**Which biaxial strain in the (001) plane gives Si3GeO8 (Pmmm) the wanted density**

This section looks for the biaxial strain in the (001) plane at which the density of Si3GeO8 (Pmmm) is 4.685 g/cm³, within 0.010 g/cm³. All runs use vdW-DF-cx in SIESTA 5.4.2. The accessible settings are limited to 0, +0.8, +1.6 and +2.4 %, and no intermediate values can be run.

The first run, at +0.8 %, gives 4.620 g/cm³.
Physically, stretching a crystal usually lowers its density. The value so far being too low, the next run uses 0 % and produces 4.685 g/cm³.
The search is complete, since this value is within the tolerance.